Which of 11 films that contain oxygen has an ionisation energy of 5.41 eV, within 0.10 eV? I calculate the ionisation energy with LDA in VASP, one candidate at a time. Earlier calculations give the mean nearest-neighbour distance of each candidate, listed in the table below.

| candidate | crystal structure | film | mean nearest-neighbour distance (Å) |
|---|---|---|---|
| SrO(110) | rock salt | 5.4 Å | 2.458 |
| SnO2(100) | I4_1/amd | 4.0 Å | 1.994 |
| MgSiO3(001) | Pnma | 7.1 Å | 1.798 |
| YClO(101) | P4/nmm | 9.9 Å | 2.367 |
| SiO2(001) | P4_32_12 | 15.5 Å | 1.598 |
| LaYSc2O6(010) | Cm | 3.4 Å | 2.006 |
| MgZn3O4(11-20) | P3m1 | 8.0 Å | 1.901 |
| InCuO2(11-20) | P6_3/mmc | 4.9 Å | 1.861 |
| Li3Zn2SbO6(010) | C2/m | 9.0 Å | 1.982 |
| CaZrO3(11-20) | P3m1 | 5.3 Å | 2.042 |
| Al2O3(0001) | – | 9 Å, Al at the surface | 1.785 |

Earlier results for films that contain oxygen show that those with a larger mean nearest-neighbour distance mostly have a lower ionisation energy. I use this to guide my choice.

My first calculation is for MgZn3O4(11-20), and it gives 6.08 eV. To bring the value down, I go to a crystal with a larger mean nearest-neighbour distance: LaYSc2O6(010) (2.006 Å). It gives 5.44 eV. This candidate is the one I wanted, found after two runs.